Among 13 crystals of four elements, one with a maximum zone-centre phonon frequency without LO shift of 438.36 cm⁻¹, to within 20.00 cm⁻¹, is sought. Each candidate is calculated in turn with PET-OMat-S+D3(BJ) in UPET.

For each candidate, the volume per atom is known from earlier calculations:

<table>
<tr><th>candidate</th><th>structure</th><th>volume per atom (Å³)</th></tr>
<tr><td>MgZn3Pb2Se6</td><td>P31m</td><td>27.79</td></tr>
<tr><td>CsNaPb2Br6</td><td>P4/mmm</td><td>42.37</td></tr>
<tr><td>Sc2BiSbTe6</td><td>Pm</td><td>30.25</td></tr>
<tr><td>PtSn2SeS5</td><td>P3m1</td><td>21.07</td></tr>
<tr><td>MgCdSn2P4</td><td>I-4</td><td>24.88</td></tr>
<tr><td>HfSnSe2S2</td><td>P2/m</td><td>23.74</td></tr>
<tr><td>InBAsN</td><td>P-6m2</td><td>18.52</td></tr>
<tr><td>Zn2GaAgSe4</td><td>I-42m</td><td>23.66</td></tr>
<tr><td>GaInBP3</td><td>P3m1</td><td>18.77</td></tr>
<tr><td>TaNb2VO10</td><td>Amm2</td><td>16.69</td></tr>
<tr><td>Al2InBP4</td><td>Pm</td><td>18.84</td></tr>
<tr><td>AlAuTeSe</td><td>Pmm2</td><td>23.76</td></tr>
<tr><td>BiSb5Te6Se3</td><td>Cm</td><td>30.34</td></tr>
</table>

For crystals of four elements, earlier results link the volume per atom to the maximum zone-centre phonon frequency without LO shift: where the volume per atom is larger, the maximum zone-centre phonon frequency without LO shift is mostly lower. The choice of candidates follows this. A first calculation for MgZn3Pb2Se6 yields 287.30 cm⁻¹. Since the value is below the target, HfSnSe2S2 is chosen for its smaller volume per atom of 23.74 Å³. Its result is 307.23 cm⁻¹. This is too low, so a crystal with a smaller volume per atom is next: PtSn2SeS5, at 21.07 Å³. It gives 343.46 cm⁻¹. Too low, so the search moves to a smaller volume per atom. InBAsN, with 18.52 Å³, gives 692.55 cm⁻¹. By a straight line through the two latest results, the target lies near a volume per atom of 20.38 Å³. The nearest remaining candidate is Al2InBP4, with 18.84 Å³, which gives 650.21 cm⁻¹. Closest result: PtSn2SeS5, with 343.46 cm⁻¹. According to the results and the search rule, the wanted volume per atom lies between 18.84 Å³ and 21.07 Å³. None of the untried candidates has a value there.